Finding the biaxial strain in the (100) plane that gives ZrSi2GeO8 (P2/m) a set density

Using PBE in Quantum ESPRESSO, we searched for the biaxial strain in the (100) plane giving a density of 5.07 g/cm³ for ZrSi2GeO8 (P2/m), to within 0.01 g/cm³. Runs were possible only at -2, -1, 0, +1 and +2 %.

The first run, at 0 %, gave 4.98 g/cm³. Because stretching a crystal usually lowers its density, and the value so far was too low, we moved to −2 %. It gave 5.07 g/cm³. The value was within the tolerance, which ended the search.